Task: among 14 films with (110) faces that contain phosphorus, identify one whose electron affinity is 4.915 eV to within 0.100 eV. The electron affinity is obtained with PBE calculations in GPAW 26.7.0, one crystal at a time. Before these calculations, the structures were relaxed with PBEsol. The candidates and their band gaps, as found in earlier calculations, are given in the table.

```
candidate      crystal structure                     film  band gap (eV)
GaPO4(110)                C222_1                    9.9 Å          3.954
Na2PS3(110)                 C2/m                   11.1 Å          2.858
BeSnP2(110)                I-42d                    9.5 Å          0.462
NbP(110)                  I4_1md                    8.2 Å          0.000
BP(110)                        –   10 Å, P at the surface          0.512
GaP(110)             zinc blende                    5.8 Å          0.404
Ga5As2P3(110)                  –  10 Å, As at the surface          0.856
ZnSnP2(110)                I-42d                    4.0 Å          1.193
B3P2N(110)                     –   10 Å, N at the surface          0.698
B3AsP2(110)                    –  10 Å, As at the surface          0.533
SrCaPBr(110)                   –   9 Å, Ca at the surface          0.626
Li4PC2N3(110)               Amm2                    8.0 Å          3.048
AlP(110)             zinc blende                    7.7 Å          1.425
Al7As5P2(110)                  –   14 Å, P at the surface          0.796
```

Earlier results for films with (110) faces that contain phosphorus show that those with a larger band gap mostly have a smaller electron affinity. This guides the choice.

First, ZnSnP2(110): 4.133 eV. The value is too low. Moving to a smaller band gap, GaP(110) (0.404 eV) gives 4.950 eV. This crystal therefore meets the requirement, which ends the search.